The task is to pick from 15 crystals of space group C2 the one whose band gap is 4.948 eV, to within 0.200 eV. Each candidate in turn is calculated with r2SCAN, using VASP 6.6.1. The geometries come from an earlier relaxation with PBE. We already have the mean atomic mass for all candidates. The table lists it.

```
candidate,mean atomic mass (u)
Hf2Nb4B3C2,71.4
ScTaGe3Pb,108.5
BiSbSe3,113.5
V2FeAuO7,42.4
LuScSi2O7,35.3
CsRbTl2Bi4O8,99.4
Bi2AsPO8,54.3
SiGe7Sn2C10,44.7
Ti3GeO8,28.7
Al3AsP2O12,22.8
Hf4NbAlC6,75.5
Si2Ge3Sn6Pb,99.5
Si3GeC2,30.2
Al3Ga2InSb6,88.8
Al3As2PO12,25.2
```

For crystals of space group C2, earlier results show that a higher mean atomic mass mostly goes with a smaller band gap. This guides the choice.

1. First comes Si2Ge3Sn6Pb, with a result of 0.000 eV.
2. This lies below the target. We move to a lower mean atomic mass and pick Al3AsP2O12 (22.8 u). It gives 5.083 eV.

So this crystal is the one. The search took two runs.